Using PBE in VASP, we searched for the biaxial strain in the (100) plane at which Sr2RuSnO6 (C2/m) has a density of 6.153 g/cm³, within 0.020 g/cm³. Only -1, 0, +1 and +2 % are available as settings for the runs.

We started at 0 %. This gives 6.181 g/cm³. It is known that stretching a crystal usually lowers its density. The result so far was too high, so the next setting was +1 %. This gave 6.103 g/cm³. No available setting reaches 6.153 g/cm³ within the tolerance. The two neighbouring settings 0 % and +1 % give results on either side of it. Of these, 0 % is closer, with 6.181 g/cm³. Linear interpolation places the target at about +0.4 %.